**Finding a target mean nearest-neighbour distance within crystals that contain platinum**

Which of 13 crystals that contain platinum has a mean nearest-neighbour distance of 2.36 Å, within 0.03 Å? The mean nearest-neighbour distance is calculated for one candidate at a time with PBE in CP2K.

As a guide, the known values of the mean atomic mass are listed below for each candidate.

```
candidate      structure  mean atomic mass (u)
PtMo3         Cu3Au type                 120.7
MnGaPt2          Heusler                 128.7
NiCu8Pt3           I-4m2                  96.0
CaPt3O4            Pm-3n                  86.2
Ni2Pd2Pt2Si3        Amm2                  89.4
PdPtGe2           Pmc2_1                 111.7
Co2PtSi6            Immm                  53.5
PtPbF6              R-3m                  64.5
PdPtGe2           Pmn2_1                 111.7
Lu3NiPt2Bi3         Imm2                 177.9
Pd3PtSi3Ge            Pm                  83.9
PtSi               I-4m2                 111.6
Li2Pt             P6/mmm                  69.7
```

Earlier results for crystals that contain platinum show that those with a higher mean atomic mass mostly have a larger mean nearest-neighbour distance. This tendency guides the choice among the candidates. The search begins with NiCu8Pt3. Its mean nearest-neighbour distance is 2.63 Å. The value exceeds the target, so we turn to a lower mean atomic mass and calculate Co2PtSi6 (53.5 u), which yields 2.35 Å. No further crystals need to be examined, since this one meets the target within the tolerance.